Screening of crystals of space group P-6m2 for bulk modulus

The search seeks, among 12 crystals of space group P-6m2, one with a bulk modulus of 110.93 GPa to within 6.00 GPa, calculating each candidate in turn with r2SCAN+rVV10 in the unnamed code.

The mean nearest-neighbour distance of each candidate, known from earlier calculations, is listed below.

| candidate | mean nearest-neighbour distance (Å) |
|---|---|
| WMoO4 | 2.029 |
| W3MoTe8 | 2.722 |
| ScAlIn2O6 | 1.996 |
| WMoSe2S2 | 2.467 |
| Ni2SeS | 2.403 |
| WMoS4 | 2.405 |
| ZrWTe2S2 | 2.688 |
| W3MoS8 | 2.406 |
| WMoTe4 | 2.722 |
| ScAlGa2O6 | 1.945 |
| WMo3S8 | 2.404 |
| AlN | 1.806 |

For crystals of space group P-6m2, earlier results indicate that the bulk modulus mostly falls as the mean nearest-neighbour distance rises: a larger mean nearest-neighbour distance usually means a lower bulk modulus. This informs the selection.

1. The first calculation, of WMoS4, yields 58.97 GPa.
2. Too low, so the search turns to a smaller mean nearest-neighbour distance, choosing WMoO4 (2.029 Å), which gives 116.76 GPa.

This crystal is therefore the one sought, and the search ends.